Finding the biaxial strain in the (001) plane that gives AlInCu2O4 (P2/m) the wanted density

This entry tracks the search for the biaxial strain in the (001) plane that brings the density of AlInCu2O4 (P2/m) to 5.88 g/cm³, within 0.01 g/cm³, using PBE calculations in VASP 6.6.1. Runs exist for -2.4, -1.6, -0.8 and 0 % and for no other settings.

The search begins at -0.8 %, with a result of 5.73 g/cm³.

The value so far is too low. Since stretching a crystal usually lowers its density, the next setting to try is -1.6 %, which gives 5.81 g/cm³.

Drawing a straight line through the last two results puts the target near -2.30 %. The nearest setting we can use is -2.4 %, with a result of 5.88 g/cm³.

It is within the tolerance, so the search is done after three runs.

Below is every run from this entry, sorted by when it was made.

```
strain (%)  density (g/cm³)
-0.8                   5.73
-1.6                   5.81
-2.4                   5.88
```